## Tuning the lattice parameter a of SiGe2SnO8 (P3) by pressure

At which pressure does the lattice parameter a of SiGe2SnO8 (P3) reach 5.14 Å, within 0.05 Å? MACE-MPA-0 calculations in MACE answer this. The answer is limited to the computed settings, which are 0, 5, 10 and 15 GPa.

Starting at 0 GPa, the run gives 5.31 Å. The last result is too high. As pressure usually shortens the lattice parameters, the next candidate is 10 GPa, whose run gives 4.90 Å. The last two results, joined by a straight line, point to about 4.1 GPa. At 5 GPa, the nearest setting, the result is 5.04 Å. No available setting meets the target. The neighbouring settings 0 GPa and 5 GPa bracket 5.14 Å, yet both results fall outside the tolerance. Setting 5 GPa comes closest with 5.04 Å, and linear interpolation places the target near 3.1 GPa.